### Adjusting the pressure to obtain a chosen volume per atom for NbPtS4 (C2/m)

At which pressure does the volume per atom of NbPtS4 (C2/m) come to 17.60 Å³, within 0.02 Å³? This is determined here by calculations with LDA, carried out in SIESTA. Runs can be performed at 0, 0.5, 1 and 1.5 GPa, and at no settings in between.

A first calculation at 0 GPa returns 18.08 Å³. At this point the result is too high. It is known that pressure lowers the volume per atom. This points the search toward 1 GPa, where the value is 17.75 Å³. A linear estimate from the last two results places the target near 1.45 GPa, so the next run is at 1.5 GPa, the closest available setting. It yields 17.61 Å³. That value is close enough to the target of 17.60 Å³, and no further runs are needed.